The question here is at which biaxial strain in the (001) plane the density of BaO (rock salt) reaches 5.93 g/cm³, within 0.02 g/cm³. We'll answer it with SevenNet-l3i5 calculations in SevenNet. Keep in mind that the choices are -2.4, -1.2, 0, +1.2 and +2.4 %. We can't do a run at any other setting.

Starting at 0 %, we get 5.76 g/cm³. So far the result is too low. The physics helps here: stretching a crystal usually lowers its density. Following that, we pick −2.4 %, which comes out at 5.93 g/cm³. That's within the tolerance of the target, so we can stop here.